The question here is at which biaxial strain in the (11-20) plane the band gap of ScGaN2 (P3m1) reaches 3.13 eV, within 0.02 eV. I answered it with GLLB-SC calculations in GPAW. The geometry of each crystal comes from a prior relaxation with PBE. Only a fixed set of settings could be run, namely 0, +1, +2 and +3 %.

At +2 %, the first calculation yielded 3.29 eV. The value was too high. Since one run alone does not indicate the direction, a second run followed at 0 %, giving 3.61 eV. According to a linear estimate, the target lies at about +3.0 %. The run at +3 %, as close to this as the settings allow, gave 3.12 eV. This falls within the tolerance, and the search was complete.